**Search over shear strain between [1-100] and [0001] for a set c-axis lattice thermal conductivity at 300 K in CdSe (wurtzite)**

This search looks for the shear strain between [1-100] and [0001] giving CdSe (wurtzite) a c-axis lattice thermal conductivity at 300 K of 6.78 W/(m K), with a tolerance of 0.03 W/(m K). Each run is a PET-MAD-S 1.6 calculation in UPET. For reference, the available settings are 0, +1.12, +2.25 and +3.38 %, and no others.

The first run, at +1.12 %, gives 6.89 W/(m K). As the value is too high and a single run gives no direction, the next run is at +3.38 %. It comes out at 6.76 W/(m K). This meets the target of 6.78 W/(m K) to within the tolerance, and the search ends. Exactly 6.78 W/(m K) would fall at about +3.03 %, interpolating between the runs.